Search among crystals that contain niobium for a target formation energy

Which of 11 crystals that contain niobium has a formation energy of -1.510 eV/atom, within 0.070 eV/atom? The formation energy is calculated for one candidate at a time, with LDA in SIESTA. Below, the mean atomic mass, already known for every candidate, is listed.

```
candidate	structure	mean atomic mass (u)
NbBiI	P3m1	142.9
ZrNbC	R3m	65.4
Ba2TiNbO6	P4/mmm	51.1
ScNbSe4	P-6m2	75.6
TaNb3N4	R-3m	64.5
NbSe2F	Amm2	67.5
Nb3In	P4/mmm	98.4
Nb4TeSe4S3	Cm	75.9
Nb3SnS8	R3m	54.5
TaNbSe8	P422	90.6
TiTaNbN3	C2/m	60.6
```

The choice was guided by earlier results for crystals that contain niobium, in which the formation energy is mostly higher where the mean atomic mass is higher. For the first candidate, Nb3In, a value of -0.048 eV/atom is found. The last value lies above the target. Moving to a lower mean atomic mass, Nb3SnS8 (54.5 u) is calculated, and -0.989 eV/atom is obtained. A crystal with a lower mean atomic mass is required, as the last value is too high. Ba2TiNbO6, whose mean atomic mass is 51.1 u, yields -3.562 eV/atom. The search is concluded without a match. From the results obtained and the rule used to guide the search, the wanted crystal is expected to have a mean atomic mass between 51.1 u and 54.5 u, but none of the untried candidates falls within this interval. The closest value found was that of Nb3SnS8, -0.989 eV/atom.